Target: a minimum direct gap of 1.288 eV, within 0.100 eV, among 9 crystals of space group P-3m1. Candidates are calculated sequentially with LDA in SIESTA. All structures were first relaxed with PBEsol and then used unchanged in the calculations. The table below gives the known mean atomic mass of every candidate.

```json
[
  {"candidate": "Sc2InN3", "mean atomic mass (u)": 41.13},
  {"candidate": "HfSn2O6", "mean atomic mass (u)": 56.88},
  {"candidate": "Hf2TiO6", "mean atomic mass (u)": 55.65},
  {"candidate": "Mg2ZnO3", "mean atomic mass (u)": 27.00},
  {"candidate": "MgAl2C2", "mean atomic mass (u)": 20.46},
  {"candidate": "TiSi2O6", "mean atomic mass (u)": 22.23},
  {"candidate": "Pb6SeS5", "mean atomic mass (u)": 123.54},
  {"candidate": "Si2Ge", "mean atomic mass (u)": 42.93},
  {"candidate": "NaLi2H3", "mean atomic mass (u)": 6.65}
]
```

Earlier results for crystals of space group P-3m1 show that those with a higher mean atomic mass mostly have a smaller minimum direct gap, and this guides the choice of the next candidate.

The first candidate is MgAl2C2, with a calculated minimum direct gap of 2.940 eV. The result lies above the target. We therefore move to a higher mean atomic mass and try HfSn2O6 (56.88 u), which gives 2.188 eV. Too high. The next choice is Pb6SeS5, whose mean atomic mass of 123.54 u is higher, and it yields 0.230 eV. The search ends here without a match. On the basis of the results so far and the rule guiding the search, the wanted crystal should have a mean atomic mass between 56.88 u and 123.54 u, but none of the candidates not yet calculated falls in that range. The closest result was that of HfSn2O6, at 2.188 eV.